The question is which strain along [11-20] under uniaxial stress gives MgO (wurtzite) a band gap of 5.50 eV, within a tolerance of 0.01 eV. Each step is a calculation with G0W0@PBE, carried out in ABINIT 10.8.3. These calculations started from structures already relaxed with PBEsol. Because runs can only be performed at -0.8, 0, +0.8 and +1.6 %, the question comes down to choosing among these settings.

The first run, at 0 %, gives 5.63 eV. That is too high, but a single run does not reveal which way to go, so a second run follows at +1.6 %. It gives 5.50 eV. That is within the tolerance, so the search ends there, after two runs.